**Searching crystals that contain phosphorus for a target band gap**

Using PBEsol in GPAW, we calculate the band gap of candidates from a set of 13 crystals that contain phosphorus, one at a time, until one lies within 0.05 eV of 1.18 eV. All structures used here were first relaxed with PBE.

The following table gives the known mean atomic mass for each candidate.

```
candidate	structure	mean atomic mass (u)
Ga3As2P	Cc	65.00
GaIn4As4P	Cm	85.97
Al2In2SbAs2P	Pm	73.27
LiBeP	P4/nmm	15.64
In4Sb2AsP	P-42m	101.09
B6PN5	Cm	13.82
Al2InP3	P3m1	43.62
AlGaSbP	Pmm2	62.36
MnNiPI	P3m1	67.88
Ba4Zn2Bi2AsP	Cm	120.39
Li2PbPN	P4/mmm	53.21
Al6Sb2As3P	P3m1	55.10
MgGeP2	I-42d	39.72
```

We can use a trend from earlier results here. For crystals that contain phosphorus, those with a higher mean atomic mass mostly have a smaller band gap.

1. We start with GaIn4As4P, which gives 0.00 eV.
2. That is too low, so we move to a crystal with a lower mean atomic mass: LiBeP, at 15.64 u. It gives 1.07 eV.
3. The value is below the target, so we go to a lower mean atomic mass. B6PN5, with 13.82 u, gives 1.18 eV.

That matches the target within the tolerance, and the search ends with this crystal.